## Candidates among crystals of space group I-4m2 for a specified Fermi velocity

The aim is to find, among 11 crystals of space group I-4m2, a crystal with a Fermi velocity of 9.85 ×10⁵ m/s, to within 0.30 ×10⁵ m/s. Each candidate is calculated in turn with PBE in SIESTA 5.4.2.

Earlier calculations supply the following mean nearest-neighbour distances for the candidates.

| candidate | mean nearest-neighbour distance (Å) |
|---|---|
| GaPb | 3.01 |
| GePb | 3.00 |
| TaAl2Ni | 2.70 |
| InPb | 3.19 |
| SiSn | 2.81 |
| TaSi | 2.54 |
| Cu2AgIr | 2.67 |
| AlCu2Pt | 2.65 |
| TiAlAgRu | 2.67 |
| SnPb | 3.18 |
| TiGaAgRu | 2.69 |

Among crystals of space group I-4m2, a larger mean nearest-neighbour distance has mostly gone with a higher Fermi velocity in earlier results. This guides which candidate I try next.

1. My first run is for SnPb. The Fermi velocity is 11.61 ×10⁵ m/s.
2. Above the target, so the next candidate should have a smaller mean nearest-neighbour distance. GaPb, at 3.01 Å, gives 10.05 ×10⁵ m/s.

This crystal fits the requirement. Search complete.